The task is to determine at which biaxial strain in the (100) plane the volume per atom of Si2GeO6 (C222) comes to 15.035 Å³ within 0.020 Å³. Each run is a PET-OMat-S calculation in UPET 0.3.1. Only the settings -1, 0, +1 and +2 % are open to calculation, so the search proceeds over this list alone.

A first calculation at +2 % yields 15.200 Å³. At this stage the value is too high. It is known that stretching a crystal usually gives it more volume, and so the setting 0 % should bring the value closer to the target. The run gives 14.891 Å³. If the last two results are joined by a straight line, the target falls at about +0.9 %. We calculate at +1 %, the available setting nearest to it, and get 15.043 Å³. The result lies within the tolerance, and the search for 15.035 Å³ is complete after three runs.